The question is which of 12 films with (11-20) faces has an ionisation energy of 5.02 eV, within 0.09 eV. The ionisation energy is calculated with WC in SIESTA, one candidate at a time. Previously calculated values of the band gap are shown below. Each row is one candidate.

| candidate | crystal structure | film | band gap (eV) |
|---|---|---|---|
| BaAgAs(11-20) | P6_3/mmc | 4.6 Å | 0.987 |
| Li2ZnCdP2(11-20) | R3m | 4.2 Å | 1.599 |
| InBP2(11-20) | R3m | 7.4 Å | 0.606 |
| MgGeSb2(11-20) | P3m1 | 4.4 Å | 0.847 |
| Si7C(11-20) | P3m1 | 9.1 Å | 0.437 |
| In2PN(11-20) | P3m1 | 7.8 Å | 0.736 |
| Zn2TeS(11-20) | R3m | 8.1 Å | 1.990 |
| Mg2Zn2SeS3(11-20) | P3m1 | 5.9 Å | 2.922 |
| SrCuSb(11-20) | P6_3/mmc | 6.7 Å | 0.262 |
| MgSnN2(11-20) | P-6m2 | 3.7 Å | 0.375 |
| Ge4SnTe4S(11-20) | R3m | 8.4 Å | 0.732 |
| CsBiBrF5(11-20) | – | 8 Å, Br at the surface | 1.323 |

For films with (11-20) faces, earlier data link band gap and ionisation energy. A larger band gap mostly comes with a higher ionisation energy. The search follows this link.

Candidate one is In2PN(11-20). Its calculated ionisation energy is 5.25 eV.

The result is above the target. The next candidate should have a smaller band gap. That is InBP2(11-20), at 0.606 eV, which gives 4.99 eV.

This crystal meets the target. No further candidates were checked.